Target: a maximum zone-centre phonon frequency without LO shift of 364.0 cm⁻¹, within 20.0 cm⁻¹, among 12 crystals of space group P-42m. Each candidate is calculated with PET-OMat-S in UPET, one after the other.

The following table lists the mean nearest-neighbour distance for each candidate, taken from earlier calculations.

```
candidate,mean nearest-neighbour distance (Å)
MgZn5Sb4,2.762
GeSnPb6,2.885
Mg3Cd3P4,2.637
Mg3Cd3As4,2.726
Zn3Al5Au4,2.610
Li2AuAsS4,2.316
Cu2AuAsS4,2.331
ZnGa6SiN8,1.888
NaLi2ZrCuSe4,2.600
AlGa2AsN4,1.967
ZrHf2TiO8,2.004
Mg3Cd3Sb4,2.917
```

Earlier results for crystals of space group P-42m show that those with a larger mean nearest-neighbour distance mostly have a lower maximum zone-centre phonon frequency without LO shift. The search uses this to choose the next candidate.

The first candidate is GeSnPb6, with a maximum zone-centre phonon frequency without LO shift of 157.8 cm⁻¹.

Since the value is below the target, a crystal with a smaller mean nearest-neighbour distance is chosen next. This is NaLi2ZrCuSe4, at 2.600 Å, and it gives 361.6 cm⁻¹.

This crystal meets the target of 364.0 cm⁻¹, found after two runs.